Screening of crystals of three elements for a target Debye temperature

The question addressed is which of 9 crystals of three elements has a Debye temperature of 579 K, within 10 K. The Debye temperature is calculated one candidate at a time with revPBE in GPAW. Each candidate is listed below with its mean atomic mass, which was known beforehand.

\begin{tabular}{lr}
\hline
candidate & mean atomic mass (u) \\
\hline
GaAlN2 (P-4m2) & 31.18 \\
Al2SbAs (P3m1) & 62.66 \\
Al2SbAs (P-4m2) & 62.66 \\
GaAlP2 (P3m1) & 39.66 \\
GaAlAs2 (P3m1) & 61.64 \\
LiZnP (half-Heusler) & 34.43 \\
CsPbI3 (cubic perovskite) & 144.16 \\
LiZnAs (half-Heusler) & 49.08 \\
Mg4GeSn (P4/mmm) & 48.09 \\
\hline
\end{tabular}

For crystals of three elements, it is known from earlier results that a higher mean atomic mass mostly goes with a lower Debye temperature. Candidates are chosen with this in mind. A first calculation was made for Mg4GeSn, giving 347 K. To bring the result up, a candidate with a lower mean atomic mass is needed. The next calculation is for LiZnP, with a mean atomic mass of 34.43 u, and gives 481 K. The value is too low. The search moves to a lower mean atomic mass. For GaAlN2, with 31.18 u, the result is 709 K. The search has been concluded without a match. On the basis of the results obtained so far and the rule used to guide the search, the wanted crystal is expected to have a mean atomic mass between 31.18 u and 34.43 u, but none of the untried candidates falls in that range. The closest result, 481 K, was obtained for LiZnP.